**Searching crystals that contain tin for a set shear modulus**

We searched 13 crystals that contain tin for a shear modulus of 88.2 GPa within 2.0 GPa, running SevenNet-0 in SevenNet on one candidate at a time.

The formation energy of each candidate was known from earlier calculations:

| candidate | formation energy (eV/atom) |
|---|---|
| SnPbSO2 (P4/mmm) | -0.86 |
| Cu3AuSn4 (P2/m) | -0.07 |
| Ni3Sn2Bi2 (Cm) | -0.13 |
| TiSn3Te8 (R-3m) | -0.33 |
| Ni3Cu3Sn2 (Pmm2) | -0.10 |
| GaFe6Sn (P4/mmm) | -0.10 |
| CaTi2SnO6 (Fm-3m) | -2.67 |
| SnPb3Te3Se (P4/mmm) | -0.43 |
| NiCu2Sn (P2_1/m) | -0.08 |
| NaLaSn2O6 (Imm2) | -2.14 |
| BaCaSn2O6 (P4/mmm) | -2.17 |
| ZnSnO3 (C2/m) | -1.56 |
| Zn2CdGeSn2O8 (C2/m) | -1.34 |

For crystals that contain tin, a higher formation energy had mostly come with a lower shear modulus in earlier results, so the search followed that trend.

First, Cu3AuSn4 was calculated and gave 16.4 GPa.

This was too low, so the next candidate had a lower formation energy: CaTi2SnO6, at -2.67 eV/atom. It gave 88.2 GPa.

With this result the crystal was identified, and the search was complete.